We look for a minimum direct gap of 1.649 eV, within 0.100 eV, among 13 crystals of space group P-4m2. One crystal is calculated at a time. The method is r2SCAN, and the program is VASP. The crystal structures were relaxed with PBE before these calculations.

For every candidate, the mean atomic mass is already available. The list follows.

\begin{tabular}{lr}
\hline
candidate & mean atomic mass (u) \\
\hline
GeSnO4 & 43 \\
NbAlO4 & 31 \\
Rb3K3Au2O2 & 80 \\
Zr2TiGeO8 & 36 \\
Zr2HfTiS8 & 55 \\
YGaN2 & 47 \\
ScTaO4 & 48 \\
Zn2PCl & 49 \\
HgZnTe2 & 130 \\
Zn2SeS & 60 \\
NbBiO4 & 61 \\
Zr2HfTiSe8 & 87 \\
HfTiO4 & 48 \\
\hline
\end{tabular}

The choice of candidate relies on earlier results for crystals of space group P-4m2. In those results, the minimum direct gap is mostly smaller where the mean atomic mass is higher.

First, HgZnTe2 is calculated. It gives 0.344 eV.

The value falls short of the target. The search moves to a lower mean atomic mass. Zr2HfTiSe8 has 87 u and gives 0.365 eV.

This lies below the target. Next is Zr2HfTiS8, whose mean atomic mass is lower, at 55 u. Its result is 0.605 eV.

This is too low. So a crystal with a lower mean atomic mass is next: NbAlO4, with 31 u. It gives 2.559 eV.

From a straight line through the last two results, the mean atomic mass should be about 42 u. GeSnO4, with 43 u, is the nearest one left. It gives 1.194 eV.

The linear estimate for the mean atomic mass is about 39 u. Of the remaining crystals, Zr2TiGeO8 is closest, at 36 u. The value is 1.678 eV.

This crystal reaches 1.649 eV within the tolerance. The search stops here.